### Selecting from crystals of space group R3 by volume per atom

Among 13 crystals of space group R3, one with a volume per atom of 26.2 Å³ (tolerance 0.6 Å³) is sought. The volume per atom is calculated candidate by candidate using PBEsol in VASP. For each candidate, the mean atomic mass is known in advance:

```
candidate       mean atomic mass (u)
Y3SbO6                          48.4
CdCuSiGeO6                      37.3
Li2Ta3NbAg2O12                  52.9
Al2Se3                          58.2
ScGa2InO6                       39.5
ZrMn2SnO6                       41.6
Lu3YO6                          71.0
ZnCd5Se4S2                      84.0
Nb3MoO6                         47.1
Li2CrGeS6                       33.1
YAl3O6                          26.6
LaY3O6                          50.2
Al5InN6                         27.8
```

Among crystals of space group R3, a higher mean atomic mass has mostly gone with a larger volume per atom in earlier results. The search uses this to pick the next candidate. ScGa2InO6 is tried first and gives 10.8 Å³. This is too low, so a crystal with a higher mean atomic mass is tried next: ZnCd5Se4S2, whose mean atomic mass is 84.0 u. It gives 26.0 Å³. That matches the target of 26.2 Å³, and the search stops after two runs.